### The biaxial strain in the (001) plane that gives NiPtGe2 (Pmc2_1) a chosen mean nearest-neighbour distance

We seek the biaxial strain in the (001) plane for which the mean nearest-neighbour distance of NiPtGe2 (Pmc2_1) equals 2.4125 Å within 0.0010 Å. The calculations are done with PET-MAD-S 1.6 using UPET 0.3.1. The set of possible settings was limited to -2.4, -1.2, 0, +1.2 and +2.4 %.

The starting point is 0 %. It gives 2.3992 Å. The value obtained so far is too low. Since stretching a crystal usually moves its atoms apart, the search moves to +2.4 %. This run gives 2.4120 Å. This value meets the target of 2.4125 Å within the tolerance. The search is complete.